### GaIn3P4 (P-43m): the share of In replaced by Al for a given band gap

The question is which share of In replaced by Al brings the band gap of GaIn3P4 (P-43m) to 1.7 eV within 0.1 eV. It is answered by runs with PBE in Quantum ESPRESSO. Runs are possible only at 0, 33.3, 66.7 and 100 %.

At 33.3 %, the first calculation gives 1.1 eV. This is below the target. To learn which way to go, a second run is made at 66.7 %. It gives 1.4 eV.

The step helped but did not reach the target. A further step to 100 % gives 1.7 eV. This lies within the tolerance. The search ends after three runs.